For Na5LiS6 (Amm2), the pressure giving a volume per atom of 21.20 Å³ within 0.07 Å³ is searched for, using PBE as implemented in VASP 6.6.1. The settings considered here are restricted to 0, 0.5, 1 and 2 GPa.

Starting at 0 GPa, the calculation gives 21.95 Å³.

It is known that pressure lowers the volume per atom. With the current value too high, the calculation was therefore repeated at 1 GPa, which yielded 21.21 Å³.

With this value, the target of 21.20 Å³ is met within the tolerance, so the search was ended after two runs.